Selecting by density among crystals of space group Pmmn that contain sulfur

Among 10 crystals of space group Pmmn that contain sulfur, I wanted to find one with a density of 6.752 g/cm³, allowing 0.090 g/cm³. Rather than calculating all of them, I computed the density with PET-MAD-S 1.6 in UPET for one candidate after another. The table below gives the mean atomic mass of every candidate, which was known before the search began.

\begin{tabular}{lr}
\hline
candidate & mean atomic mass (u) \\
\hline
Mg2SeS & 39.91 \\
ZnPbS2 & 84.17 \\
Cd2TeS & 96.12 \\
Pb2TeS & 143.51 \\
HgTe4S & 123.84 \\
CdZnS2 & 60.48 \\
MgPbS2 & 73.91 \\
Hg2TeS & 140.21 \\
CdPbS2 & 95.93 \\
SnPbTeS & 121.39 \\
\hline
\end{tabular}

To choose among the candidates, I rely on a trend seen in earlier results for crystals of space group Pmmn that contain sulfur: where the mean atomic mass is higher, the density is mostly higher as well. The first candidate is Pb2TeS, with a density of 7.708 g/cm³. Too high. The next choice is therefore SnPbTeS, with a lower mean atomic mass of 121.39 u. Its result is 6.769 g/cm³. I stop here, since this crystal meets the target of 6.752 g/cm³.